For PbTiO3 (P4mm), the question was at which pressure its Grüneisen parameter would equal 0.283, within 0.040. It was answered with PBEsol calculations run in VASP 6.6.1. Runs were possible only at 0, 5, 10 and 20 GPa.

The first run, at 10 GPa, gave 0.481. Since the result was too high and a single run did not show the direction, 5 GPa was tried next. The value there was 0.309. Since this lay within the tolerance, the search was complete.